This search seeks the biaxial strain in the (001) plane for which W3MoO12 (P4) has a density of 5.937 g/cm³, with a tolerance of 0.010 g/cm³. Each run is a MACE-MPA-0 calculation performed in MACE. Calculations are available only at the following settings: -1.5, -0.75, 0, +0.75 and +1.5 %.

At 0 %, the initial calculation yields 6.060 g/cm³. So far the value is too high. It is known that stretching a crystal usually lowers its density. The search therefore moves to +1.5 %, and the result is 5.936 g/cm³. With this result inside the tolerance, the search is complete after two runs. An interpolation between runs places the exact value of 5.937 g/cm³ at approximately +1.488 %.